Among 11 crystals of three elements, we look for one whose maximum zone-centre phonon frequency without LO shift equals 319.13 cm⁻¹, within 20.00 cm⁻¹, calculating one candidate after another with PET-OMat-S in UPET.

Below, each candidate appears with its known mean atomic mass.

```
candidate	mean atomic mass (u)
Ga7Sb4P3 (Imm2)	76.29
Fe2Co2Pt3 (I4mm)	116.40
Sr3BiP (P-6m2)	100.56
Nb3Si4As2 (C222)	60.10
Zn4SnSe5 (I4/mmm)	77.51
AlCu3Ag (R3m)	65.10
Mn2AlAs3 (P-6m2)	60.27
TiMoN2 (P-6m2)	42.96
CoRuB (Fmmm)	56.94
CuAu3Sn4 (P-3m1)	141.16
Al5B2N7 (R3m)	18.18
```

Earlier results for crystals of three elements show that those with a higher mean atomic mass mostly have a lower maximum zone-centre phonon frequency without LO shift. This guides the choice of the next candidate.

First, we calculate Sr3BiP and obtain 226.42 cm⁻¹.

Since the value is too low, the next choice is Ga7Sb4P3, with a lower mean atomic mass of 76.29 u. The calculation returns 320.75 cm⁻¹.

That identifies the crystal in question, which ends the search after two runs.